# Finding a crystal of a chosen bulk modulus among crystals of three elements

Sought: which of 10 crystals of three elements has a bulk modulus of 160 GPa, within 7 GPa. The bulk modulus is calculated with vdW-DF2 in VASP 6.6.1, one candidate at a time. Known volume per atom of the candidates, from previous calculations:

```
candidate        volume per atom (Å³)
SeCO (R3m)                     24.436
CSO (R3m)                      21.598
Si7PbC8 (F-43m)                11.840
Si7GeC8 (F-43m)                11.086
MnCoF6 (R-3)                   12.426
Ti2CoW (P4/mmm)                15.470
LiBS2 (I-42d)                  15.407
MnNiF6 (R-3)                   12.046
Mg4SeO3 (Pm-3m)                13.236
Si7SnC8 (F-43m)                11.593
```

The choice was guided by earlier results for crystals of three elements: where the volume per atom is larger, the bulk modulus is mostly lower.

1. A first calculation, for Mg4SeO3, gives 100 GPa.
2. To bring the result up, Si7GeC8 is calculated next, with a smaller volume per atom of 11.086 Å³. It gives 184 GPa.
3. A straight line through the last two points meets the target at a volume per atom of about 11.700 Å³. Si7SnC8 is taken as nearest, at 11.593 Å³, and gives 174 GPa.
4. To bring the result down, MnCoF6 is calculated next, with a larger volume per atom of 12.426 Å³. It gives 36 GPa.
5. Linear estimate: a volume per atom of about 11.678 Å³. Nearest remaining candidate: Si7PbC8, at 11.840 Å³. Result: 167 GPa.

This crystal matches the target, so the search is stopped. Total: five runs.